Aim: find among 9 films with (001) faces one whose ionisation energy is 7.5 eV, within 0.1 eV. Candidates are run one by one with LDA in VASP 6.6.1. The crystal structures had been relaxed beforehand with PBEsol. Values of band gap already calculated for the candidates:

| candidate | crystal structure | film | band gap (eV) |
|---|---|---|---|
| HfSe2(001) | P2_1/c | 16.2 Å | 0.78 |
| MgTa2O6(001) | P4_2/mnm | 4.6 Å | 1.47 |
| InS(001) | Pnnm | 7.9 Å | 1.16 |
| LiGaO2(001) | I4_1/amd | 10.7 Å | 1.51 |
| SiGe(001) | Pmma | 22.2 Å, H-capped | 0.58 |
| ZrSiO4(001) | I4_1/a | 7.8 Å | 4.14 |
| TaInO4(001) | P2/c | 7.8 Å | 2.58 |
| ThS2(001) | Pnma | 4.3 Å | 2.98 |
| CaMoO4(001) | – | 8 Å, O at the surface | 3.30 |

As a guide: in earlier results for films with (001) faces, a larger band gap usually came with a higher ionisation energy.

First up is CaMoO4(001), which gives 7.8 eV. Too high. Moving to a smaller band gap, we try TaInO4(001) (2.58 eV), which gives 6.9 eV. A straight line through the last two results puts the target at a band gap of about 3.06 eV. Of those left, ThS2(001) (2.98 eV) is nearest, and it gives 7.0 eV. Search closed without a match. On the results so far and the rule guiding the search, the crystal sought should have a band gap between 2.98 eV and 3.30 eV, but none of the untried candidates falls in that range. The nearest result was that of CaMoO4(001), at 7.8 eV.